The question here is which biaxial strain in the (0001) plane brings the volume per atom of SiC (P3m1) to 11.01 Å³ within 0.03 Å³. It is answered with PBEsol calculations in ABINIT. The choice is limited to 0, +1.2, +2.4 and +3.6 %, because runs were possible only at these settings.

We start at +2.4 %, which gives 10.79 Å³. Up to this point the value was too low. It is known that stretching a crystal usually gives it more volume, so the search moved to +3.6 % and obtained 11.02 Å³. This is within the tolerance, so the search ended after two runs. An interpolation between the runs gives about +3.55 % as the setting for exactly 11.01 Å³.